Setting the density of states near the Fermi level of NaSr2OsS6 (Fm-3m) by varying the pressure

The density of states near the Fermi level of NaSr2OsS6 (Fm-3m) depends on the pressure. Runs with optB86b-vdW in VASP 6.6.1 are used to find where it comes to 0.895 states/eV per atom, within 0.006 states/eV per atom. The geometries are those obtained by relaxing each crystal with PBEsol. Runs can only be done at 0, 1.5, 3 and 6 GPa. Nothing in between is available.

A first run at 3 GPa gives a value of 0.825 states/eV per atom.

Too low so far, and one run alone gives no direction. At 1.5 GPa, the second run yields 0.856 states/eV per atom.

A straight line through the two latest runs crosses the target at about -0.4 GPa. The run at 0 GPa, nearest to this, gives 0.897 states/eV per atom.

This lies within the tolerance, and the search ends.